Searching crystals that contain silicon for a target effective hole mass

This search covers 11 crystals that contain silicon. The goal is an effective hole mass of 1.571 mₑ within 0.070 mₑ, and candidates are calculated one after another using PBE in CP2K 2026.2.

Earlier calculations give the following values of band gap for the candidates:

| candidate | structure | band gap (eV) |
|---|---|---|
| ZnHgSiS4 | I-4 | 1.728 |
| Mg2Zn2Si4P5N3 | P1 | 1.110 |
| Si6SnC7 | R3m | 0.777 |
| Si3GePb4C8 | I-4m2 | 1.173 |
| MgHfSi2O7 | C2 | 4.951 |
| Zr2TiSiO8 | Cmm2 | 2.098 |
| Zr2HfTiSi4O16 | C2 | 2.402 |
| Si3Ge2O10 | Imm2 | 4.318 |
| HfSi2Ge2SnN8 | Pm | 1.762 |
| SiO2 | P6_322 | 5.431 |
| La2SiPbO6 | I4/m | 1.793 |

In earlier results for crystals that contain silicon, candidates with a larger band gap mostly showed a larger effective hole mass. That trend guides the selection here.

The first candidate is Si3Ge2O10, and its effective hole mass comes out at 1.999 mₑ. To bring the value down toward the target, we try a smaller band gap. Zr2HfTiSi4O16, at 2.402 eV, gives 1.564 mₑ. This is close enough to the target, and the search among the candidates ends here after two runs.